**Biaxial strain in the (001) plane needed to reach a target volume per atom in MgZnO2 (P4/mmm)**

At which biaxial strain in the (001) plane does the volume per atom of MgZnO2 (P4/mmm) reach 9.468 Å³, within 0.010 Å³? This is answered here by calculations with PET-OMAD-S in UPET 0.3.1. Calculations are available only at the following settings: -0.75, 0, +0.75 and +1.5 %.

The search starts at +0.75 %, and the value there is 9.629 Å³. The value so far is too high. Since stretching a crystal usually gives it more volume, the next setting to try is -0.75 %, which gives 9.469 Å³. Since this lies within the tolerance, the search is finished.